The strain along [100] under uniaxial stress at which the minimum direct gap of AlInCu2O4 (C2/m) equals 1.22 eV, to within 0.01 eV, is found by calculations in Quantum ESPRESSO 7.5 with PBEsol. The set of settings for which results can be obtained is limited to -1, -0.5, 0, +0.5 and +1 %.

First run: +0.5 %, result 1.16 eV. Too low. To find the direction, a second run follows at -0.5 %, with the result 1.20 eV. A line through the last two points meets the target at about -1.00 %. The run at -1 %, the nearest setting, yields 1.22 eV. The tolerance is met, so no further run is needed.